### Identification of a crystal with a specified minimum direct gap among crystals of space group Cm

Among 8 crystals of space group Cm, a crystal with a minimum direct gap of 2.12 eV (tolerance 0.03 eV) was sought. Each candidate was calculated in turn with PBEsol+D3(BJ) in GPAW. All calculations used structures previously relaxed at the r2SCAN level.

For all candidates, the mean atomic mass was available beforehand, as listed below.

```
candidate    mean atomic mass (u)
Al2Ga2InP5                   46.3
Al6AsP5                      32.6
Al2Ga2InN5                   37.8
Mg2GePbO4                    49.1
Mg2Zn4Te3S3                  65.8
AlGa2In3P6                   58.1
Al6Sb5As                     70.5
Mg2GeSnO4                    38.0
```

The candidates were ordered using a trend found in earlier results for crystals of space group Cm: those with a higher mean atomic mass mostly had a smaller minimum direct gap.

The first candidate was Al6Sb5As, with a minimum direct gap of 1.01 eV.

Since the value fell short of the target, Mg2GeSnO4 was chosen for its lower mean atomic mass of 38.0 u. The result was 2.13 eV.

This crystal fulfilled the target, 2.12 eV, and the search ended after two runs.